The lattice parameter c of HfTiPb2S6 (Pmm2) as a function of pressure

My aim in this section is to find the pressure at which HfTiPb2S6 (Pmm2) attains a lattice parameter c of 5.714 Å, to within 0.040 Å. The calculations were done with PBE, using GPAW. Calculations are available only at the following settings: 0, 2, 4 and 6 GPa.

A first calculation at 2 GPa yields 5.188 Å.

The value so far is too low. Since pressure usually shortens the lattice parameters, I move to 0 GPa, which gives 5.704 Å. The result falls within the tolerance, and two runs were enough to reach it.